Setting the biaxial strain in the (0001) plane to reach a wanted minimum direct gap for LiNbS3 (R3c)

Let us find the biaxial strain in the (0001) plane at which LiNbS3 (R3c) reaches a minimum direct gap of 1.057 eV, to within 0.008 eV. We try settings one at a time, calculating each with the unnamed code at the r2SCAN+D3(BJ)-ATM level. The available settings are limited to -4.5, -3, -1.5 and 0 %.

As a starting point we take 0 %, which gives 1.223 eV. We began at one end of the range and got a value above the target. The search can only continue in one direction now. Trying -1.5 % gives 1.174 eV. A linear estimate from the last two runs puts the target at roughly -5.1 %. The nearest setting we can use is -4.5 %, which gives 1.057 eV. That is within the tolerance of the target, so no further runs are needed.

Here is the complete list of runs, in the order in which they were done.

| strain (%) | minimum direct gap (eV) |
|---|---|
| 0 | 1.223 |
| -1.5 | 1.174 |
| -4.5 | 1.057 |